The question for this part of the work was at what biaxial strain in the (110) plane the volume per atom of Si (diamond) comes to 21.2 Å³, within 0.1 Å³. We answered it with PBEsol calculations in ABINIT. The calculations could only be carried out at 0, +1.2, +2.4 and +3.6 %, so the answer has to be read from these settings.

A first run at 0 % yielded 20.0 Å³. The value obtained so far was too low, and since stretching a crystal usually gives it more volume, the search moved to +1.2 %, which gave 20.4 Å³.

A straight line through the last two runs reaches the target at about +3.6 %. The nearest available setting is +3.6 %, and the run there gave 21.2 Å³. The result matches the target of 21.2 Å³ within the tolerance, and with three runs made the search was finished.

The runs discussed in this report are summarised below, arranged in the order in which they were performed.

```
strain (%),volume per atom (Å³)
0,20.0
1.2,20.4
3.6,21.2
```